For MgTe (wurtzite), we search for the pressure that brings the density to 3.82 g/cm³, within 0.02 g/cm³. Each run uses PBEsol in Quantum ESPRESSO. The available runs use 0, 1, 2, 3 and 4 GPa, and nothing lies in between.

We start at 2 GPa and obtain 3.98 g/cm³. So far the value is too high. We know that pressure raises the density. This points to 0 GPa as the next setting, and it yields 3.78 g/cm³. The runs at 0 GPa and 2 GPa enclose the target. A run at 1 GPa, in between, yields 3.88 g/cm³. No available setting meets the target of 3.82 g/cm³. The neighbouring settings 0 GPa and 1 GPa bracket it, yet both miss the tolerance. Of the two, 0 GPa comes closest at 3.78 g/cm³, and a linear interpolation places the target near 0.4 GPa.